Tuning the volume per atom of AuBiH4 (Cmmm) through the pressure

For AuBiH4 (Cmmm), the goal is a volume per atom of 11.479 Å³, with a tolerance of 0.070 Å³. The setting to vary is the pressure, and each run is a PBE+D3(BJ) calculation in GPAW 26.7.0. The available runs cover 0, 3, 4.5 and 6 GPa and nothing in between.

At 0 GPa, the first calculation yields 12.645 Å³.

So far the result is too high, and pressure lowers the volume per atom. That points the search toward 3 GPa, where the value becomes 11.759 Å³.

A straight line through the last two runs reaches the target at about 3.9 GPa. The nearest available setting is 4.5 GPa, which gives 11.511 Å³.

This result falls inside the tolerance, and the search stops here.